Maximum atomic spin moment of Al3CoNi2 (P4/mmm) as a function of biaxial strain in the (001) plane

At which biaxial strain in the (001) plane does the maximum atomic spin moment of Al3CoNi2 (P4/mmm) reach 0.409 μB, within 0.010 μB? We answer this with PBEsol calculations in GPAW. Only the settings -1, 0, +1 and +2 % are available for runs.

The search begins at 0 %, with a result of 0.330 μB. That is too low, and one run does not show which way to go, so a second run is made at +2 %. It gives 0.415 μB. With this result inside the tolerance, the search is complete. Between the runs, exactly 0.409 μB corresponds to about +1.86 %.